# Search over pressure for a set mean nearest-neighbour distance in Rh (fcc)

The aim is to find the pressure at which the mean nearest-neighbour distance of Rh (fcc) reaches 2.6626 Å, to within 0.0020 Å. Calculations with MEAM in LAMMPS are used for this. Only the following settings can be calculated: 0, 4, 8 and 12 GPa.

A first run at 0 GPa yields 2.6870 Å.

So far the value is too high. It is known that pressure usually brings the atoms closer together. Accordingly, 4 GPa is tried next and gives 2.6742 Å.

From the last two runs, a linear estimate places the target at roughly 7.6 GPa. The run at 8 GPa, the nearest setting, yields 2.6623 Å.

That is close enough to 2.6626 Å, and the search finishes here.